The search ran over 16 crystals that contain gallium, looking for a volume per atom of 11.21 Å³ within 0.50 Å³. Candidates were calculated one after another with PBE in VASP. This was the mean atomic mass we already knew for each candidate:

\begin{tabular}{lrr}
\hline
candidate & structure & mean atomic mass (u) \\
\hline
Ga3In4N7 & R3m & 54.7 \\
Ga2B2PN3 & Cm & 29.3 \\
Y2GaInN4 & Cm & 52.3 \\
AlGa6P7 & R3m & 47.3 \\
GaAgO2 & P6\_3/mmc & 52.4 \\
GaNi2Ru & Heusler & 72.0 \\
BaGa4Au3 & P4/mmm & 125.9 \\
GaCoSn2 & Cmce & 91.5 \\
Ga4In2As5P & Pm & 76.2 \\
YGa2N3 & P-3m1 & 45.1 \\
Ga3In5N8 & P-4 & 56.0 \\
GaIn3Br3 & Pm-3m & 93.4 \\
Ga2Sb2AsN3 & Cm & 62.5 \\
Sm2Ga3Fe14C2 & C2/m & 62.7 \\
Al2GaInAs2P2 & R3m & 56.3 \\
V3GaPd12 & P-6m2 & 93.7 \\
\hline
\end{tabular}

Among crystals that contain gallium, earlier results showed a higher mean atomic mass mostly going with a larger volume per atom, and that guided which candidate we picked.

We picked V3GaPd12 to start with, and it came out at 14.83 Å³. The value was too high. Next came Ga4In2As5P, a crystal with a lower mean atomic mass (76.2 u), and it gave 25.12 Å³. Ga4In2As5P broke the rule of thumb and moved away from the target, so more than mean atomic mass was at play. The search went on. Since the result was above the target, we moved to a lower mean atomic mass and took YGa2N3 (45.1 u), which gave 11.44 Å³. So this was the crystal we had been looking for.